## Dependence of the uniaxial stress of In4Sb3P (P-43m) on strain along [110] under uniaxial stress

Calculations with LDA in VASP 6.6.1 are used to locate the strain along [110] under uniaxial stress at which the uniaxial stress of In4Sb3P (P-43m) equals 0.9 GPa to within 0.1 GPa. Runs are available only at -1.5, -0.75, +0.75 and +1.5 %.

Run 1 at -1.5 %: -0.9 GPa.

Because more stretching needs more tensile stress, a value that is too low calls for a move toward -0.75 %. That run gives -0.4 GPa.

From the last two runs, a straight line places the target at roughly +1.20 %, so the nearest available setting, +1.5 %, is run next and gives 0.9 GPa.

This is within the tolerance, and the search ends.